This search looks for the biaxial strain in the (001) plane at which the volume per atom of MgZn2O3 (Imm2) equals 12.383 Å³, to within 0.009 Å³. All runs are done with PBE in VASP. Only 0, +1, +2 and +3 % are possible as settings for the runs.

Starting at 0 %, the calculation gives 12.308 Å³. The current result is too low, and stretching a crystal usually gives it more volume. The search therefore continues with +1 %, which gives 12.366 Å³.

That step went the right way, though not far enough. A run at +2 %, further in the same direction, gives 12.413 Å³. The target of 12.383 Å³ lies between the results for +1 % and +2 %, which are neighbouring settings. Neither result is within the tolerance. The closer one is +1 %, with 12.366 Å³. A straight line between the two results reaches the target at about +1.4 %.

The table below lists every run described above, in the order in which it was made.

```json
[
  {"strain (%)": 0, "volume per atom (Å³)": 12.308},
  {"strain (%)": 1, "volume per atom (Å³)": 12.366},
  {"strain (%)": 2, "volume per atom (Å³)": 12.413}
]
```